For Hf3TiN4 (Pm-3m), we look for the strain along [111] under uniaxial stress that gives a mean nearest-neighbour distance of 2.2145 Å within 0.0006 Å, using PBEsol calculations in VASP. We restrict the calculations to the settings -1.2, 0, +1.2 and +2.4 %, since the setup admits no others.

We begin with a run at 0 %. It gives 2.2178 Å. The current value is too high. Since stretching a crystal usually moves its atoms apart, the search moves to −1.2 %, which gives 2.2146 Å. The value falls within the tolerance. We stop the search.